# The minimum direct gap of crystals that contain sulfur compared with a target value

Which of 14 crystals that contain sulfur has a minimum direct gap of 1.5 eV, within 0.1 eV? The minimum direct gap is calculated for one candidate at a time, with LDA in SIESTA. The structures used here were obtained beforehand by relaxation with PBE.

The following table gives the known mean atomic mass of each candidate.

```
candidate,mean atomic mass (u)
Sc2HgS4 (P-42m),59.8
Sc2GeTe2S2 (I-4m2),68.8
K2TaAgS4 (Fddd),61.9
NaS (P-62m),27.5
Zn2CdS3 (P3m1),56.6
AlInS3 (R3c),47.6
Pb2SeS (R-3m),131.4
CsLiS2 (P3m1),51.0
Mg3Se2S (P3m1),43.8
LiNbS3 (R3c),39.2
Li3PS4 (I-42m),22.5
Ag2S (Cmcm),82.6
Zn3Cd2SeS4 (R3m),62.8
Zn8Te3Se4S (P3m1),78.4
```

Among crystals that contain sulfur, a higher mean atomic mass has mostly been found together with a smaller minimum direct gap in earlier results, and the selection was guided accordingly.

1. For the first candidate, Sc2GeTe2S2, a value of 0.5 eV is found.
2. With the result too low, LiNbS3 is taken next, as its mean atomic mass of 39.2 u is lower. It gives 0.9 eV.
3. A crystal with a lower mean atomic mass is required, as the last value is too low. Li3PS4, whose mean atomic mass is 22.5 u, yields 2.7 eV.
4. The straight line through the two latest results indicates a mean atomic mass of about 33.6 u. Among those left, NaS, at 27.5 u, is nearest. It yields 1.5 eV.

The target of 1.5 eV is matched within the tolerance by this crystal, and the search was closed after four runs.